# Finding the biaxial strain in the (110) plane that gives Rb4ZrSe4 (P-43m) a target density

We search for the biaxial strain in the (110) plane that sets the density of Rb4ZrSe4 (P-43m) to 3.828 g/cm³ within 0.008 g/cm³. Each run uses PBEsol in VASP. Calculations are available only at -2, -1, 0, +1 and +2 %.

The initial setting is 0 %. It yields 3.746 g/cm³.

The current result is too low. It is known that stretching a crystal usually lowers its density. This points to -2 %, which yields 3.828 g/cm³. It matches 3.828 g/cm³ within the tolerance. The search ends after two runs.